## Locating a given shear modulus among crystals that contain aluminium

To identify which of 11 crystals that contain aluminium had a shear modulus of 15 GPa within 1 GPa, the candidates were calculated individually with PBE+D3(BJ) in the unnamed code. Values of the formation energy for each candidate were available from earlier calculations and are listed in the following table.

```
candidate,formation energy (eV/atom)
Ba2NbAlO6 (Fm-3m),-3.03
Al2SeS2 (P-3m1),-0.83
AlGaIn2TeSe3 (Cm),-0.46
Li3Al2GaS6 (C2),-1.10
AlGa3Te2Se2 (P3m1),-0.43
Al2PBrCl2 (P2/m),-1.07
AlGa2Tl3TeSe5 (Cm),-0.35
Al4TeSe2S (P3m1),-0.59
Li3AlGa2S6 (C2),-1.02
Al2SeS (P-6m2),-0.78
Al2GaTl3TeSe5 (Cm),-0.38
```

In earlier results for crystals that contain aluminium, crystals whose formation energy was higher mostly had a lower shear modulus. Candidates were chosen with this in mind.

Starting with Li3Al2GaS6, the calculation gave 21 GPa.

The value lay above the target, so the search moved to a higher formation energy. For Al2SeS2, with -0.83 eV/atom, the calculation gave 20 GPa.

Being too high, the result led to the choice of Al4TeSe2S, a crystal with a higher formation energy of -0.59 eV/atom, which yielded 18 GPa.

As the value exceeded the target, the next candidate was AlGaIn2TeSe3, whose formation energy was higher at -0.46 eV/atom. The result was 17 GPa.

To lower the result, a candidate with a higher formation energy was selected, namely Al2GaTl3TeSe5 (-0.38 eV/atom). It gave 15 GPa.

This crystal matched the target of 15 GPa, and the search ended after five runs.